### Setting the share of Ta replaced by V so that TaN (WC type) has the required lattice parameter a

Which share of Ta replaced by V gives TaN (WC type) a lattice parameter a of 2.7023 Å, within 0.0100 Å? Runs with HSE06 in the unnamed code settle this. Calculations can only be run at the following settings: 0, 33.3, 66.7 and 100 %.

Run 1 at 66.7 %: 2.7967 Å.

The result is too high. To find the direction a second run is needed: at 100 % it gives 2.7036 Å.

The target of 2.7023 Å is met at 100 % (2.7036 Å), after two runs.